**Finding the strain along [001] under uniaxial stress that gives KLaTi2O6 (Pmm2) a chosen mean nearest-neighbour distance**

Our target is a mean nearest-neighbour distance of 2.058 Å for KLaTi2O6 (Pmm2), with a tolerance of 0.001 Å. The setting we vary is the strain along [001] under uniaxial stress, and each run uses PET-OMAD-S in UPET. The available settings are -2.4, -1.2, 0, +1.2 and +2.4 %. Calculations at any other setting cannot be requested.

The first run, at 0 %, gives 2.050 Å. That falls short of the target. To learn which way to move, we run a second calculation at +1.2 % and obtain 2.045 Å. The linear estimate from the last two runs is about -1.9 %, so the next run is at -2.4 %, the nearest available setting. It gives 2.066 Å. Fitting a straight line to the last two runs places the target at about -1.0 %. We take -1.2 %, the nearest available setting, which yields 2.058 Å. Since this is close enough to 2.058 Å, within the tolerance, no further runs are needed. The search took four runs in total.